Task: find the biaxial strain in the (10-10) plane at which the density of Cs3RbI3Cl (R-3m) reached 4.53 g/cm³, within 0.01 g/cm³. Calculations were run with PBEsol in Quantum ESPRESSO. Only the settings -2, -1, 0, +1 and +2 % were available for runs.

First run at 0 %: 4.42 g/cm³. Result too low. Because stretching a crystal usually lowers its density, the search moved to -2 %, which returned 4.53 g/cm³. The result lay within the tolerance, so the search stopped there.